Here the biaxial strain in the (001) plane is varied until the volume per atom of Ti2Ta4WC7 (Cm) lies within 0.020 Å³ of 10.737 Å³. Every run uses PBE and the program VASP. We are restricted to the settings -2.4, -1.6, -0.8 and 0 %, since runs are possible at these and at no others.

A first calculation at 0 % yields 10.845 Å³. As the current value is too high and stretching a crystal usually gives it more volume, the search moves to -1.6 %. This gives 10.608 Å³.

The straight line through the last pair of points crosses the target at about -0.73 %, so the next run is at -0.8 %, the nearest setting. It yields 10.726 Å³. That result is close enough to the target of 10.737 Å³, and the search ends after three runs.